Using PBE in Quantum ESPRESSO 7.5, we search for the biaxial strain in the (001) plane at which the minimum direct gap of KHf2BiO6 (Amm2) equals 3.72 eV to within 0.01 eV. Here the choice is limited: a run can be performed at 0, +0.8, +1.6 and +2.4 %, and at no other setting.

The search opens with a run at 0 %, which gives 3.83 eV. The first run was made at one end of the range of settings, and its value came out too high. Only settings on one side of it are left to try, so we turn next to +0.8 %, which gives 3.78 eV.

A straight line through the last two runs reaches the target at about +1.76 %. The nearest available setting is +1.6 %, which gives 3.73 eV. The result therefore lies close enough to the target of 3.72 eV, and we stop after three runs.